I wanted to know at which share of Al replaced by In the lattice parameter a of Al2Ga2Sb3As (R3m) reaches 4.2933 Å, within 0.0070 Å. I answered this with calculations using r2SCAN in the unnamed code. The answer has to come from runs at 0, 16.7, 66.7, 83.3 and 100 %, as I cannot run at any other setting.

The first run, at 0 %, gives 4.2654 Å. At the extreme setting used first, the result was too low. I therefore turned to the remaining side and ran 16.7 %, which gives 4.2893 Å. I accepted this value, since it lies within the tolerance, and made no further runs.